Screening crystals with the Heusler structure that contain gold by maximum zone-centre phonon frequency without LO shift

The task is to find, among 11 crystals with the Heusler structure that contain gold, a crystal with a maximum zone-centre phonon frequency without LO shift of 127.68 cm⁻¹, to within 5.00 cm⁻¹. Each candidate is calculated separately with PET-OMat-S in UPET. For every candidate, the mean nearest-neighbour distance is already known from earlier calculations. Here they are.

```
candidate  mean nearest-neighbour distance (Å)
Au2PdSn                                 2.8950
Al2CoAu                                 2.6335
InAg2Au                                 2.9052
Al2AuPd                                 2.7151
MnAlAu2                                 2.7633
MgZn2Au                                 2.7641
GaCu2Au                                 2.6514
CuAgAu2                                 2.7793
Cd2AgAu                                 2.9360
Cu2AuSn                                 2.7633
MnAu2Sn                                 2.9069
```

We can make use of earlier results for crystals with the Heusler structure that contain gold. In those, the mean nearest-neighbour distance and the maximum zone-centre phonon frequency without LO shift mostly move in opposite directions, so a larger mean nearest-neighbour distance points to a lower maximum zone-centre phonon frequency without LO shift. Our first calculation is for Cu2AuSn. The maximum zone-centre phonon frequency without LO shift is 150.14 cm⁻¹. Too high. To bring the value down, we move to a larger mean nearest-neighbour distance. The next candidate is CuAgAu2 with 2.7793 Å, and it gives 155.85 cm⁻¹. For CuAgAu2 the value went the wrong way, although the rule of thumb said otherwise. The mean nearest-neighbour distance alone does not decide the outcome, and we continue. We are above the target, so the next crystal should have a larger mean nearest-neighbour distance. InAg2Au fits, with 2.9052 Å, and gives 128.75 cm⁻¹. The result lies within the tolerance, so we have found the crystal we wanted after three runs.